Finding the shear strain between [010] and [001] that gives Hf4TiN5 (C2/m) a chosen mean nearest-neighbour distance

Calculations with PBE in SIESTA 5.4.2 are used to find out at which shear strain between [010] and [001] the mean nearest-neighbour distance of Hf4TiN5 (C2/m) equals 2.2099 Å, within 0.0010 Å. Only the following settings are available for runs: 0, +1.5, +3 and +4.5 %.

Starting at 0 %, we find 2.2212 Å.
The result at the extreme setting exceeds the target, which leaves settings on a single side. Of these, +1.5 % is the next to run, and it returns 2.2154 Å.
From a straight line through the last two points we estimate +2.9 %. The closest setting available is +3 %, giving 2.2092 Å.
This result is close enough to the target of 2.2099 Å, and we stop here after three runs.

The runs discussed so far are summarised below, in the sequence in which they were performed.

```json
[
  {"strain (%)": 0, "mean nearest-neighbour distance (Å)": 2.2212},
  {"strain (%)": 1.5, "mean nearest-neighbour distance (Å)": 2.2154},
  {"strain (%)": 3, "mean nearest-neighbour distance (Å)": 2.2092}
]
```